This search asks which of 8 crystals that contain lead reaches an elastic constant C11 of 68.4 GPa, with a tolerance of 9.0 GPa. The calculations use PBE in GPAW 26.7.0 and treat the candidates one by one. We can draw on earlier calculations here, since they give the mean nearest-neighbour distance of every candidate. The table that follows summarizes them.

```
candidate,mean nearest-neighbour distance (Å)
CaPbF4 (R-3m),2.426
PbZrO3 (cubic perovskite),2.262
BaPbF4 (R-3m),2.613
NaPb3 (Cu3Au type),3.493
ZrTiPb2O6 (P4/mmm),2.163
GePb3 (P-4m2),2.872
Pb3SeS2 (P-3m1),3.021
SrPbF4 (R-3m),2.548
```

To choose among the candidates, we rely on earlier results for crystals that contain lead. In those, a larger mean nearest-neighbour distance has mostly been accompanied by a lower elastic constant C11.

For ZrTiPb2O6, the first candidate, the result is 277.9 GPa. This is too high, so we next try a crystal with a larger mean nearest-neighbour distance: Pb3SeS2, whose mean nearest-neighbour distance is 3.021 Å. It gives 87.6 GPa. To bring the value down toward the target, we pick a crystal with a larger mean nearest-neighbour distance, namely NaPb3 with 3.493 Å. It yields 44.0 GPa. This is where the search finishes, and it finishes without finding the crystal we wanted. From what we have learned so far, and following the rule behind the search, its mean nearest-neighbour distance ought to fall between 3.021 Å and 3.493 Å. None of the remaining candidates has a mean nearest-neighbour distance in that interval, so no further runs are needed. For reference, the best result came from Pb3SeS2, at 87.6 GPa.